For Co2NiSi6 (P-3m1), the pressure is sought that yields a density of 5.114 g/cm³, with a tolerance of 0.020 g/cm³. Answers are obtained from SevenNet-0 calculations carried out with SevenNet. Calculations could be carried out only at 0, 4, 8, 12 and 16 GPa.

At 0 GPa, the first result is 4.893 g/cm³. The value obtained so far is too low. Since pressure raises the density, the next run used 4 GPa, which gave 5.018 g/cm³. From a linear estimate through the last two points, the target is expected near 7.1 GPa. We therefore run at 8 GPa, the closest available setting, and obtain 5.127 g/cm³. With this result inside the tolerance, the search is complete after three runs in total.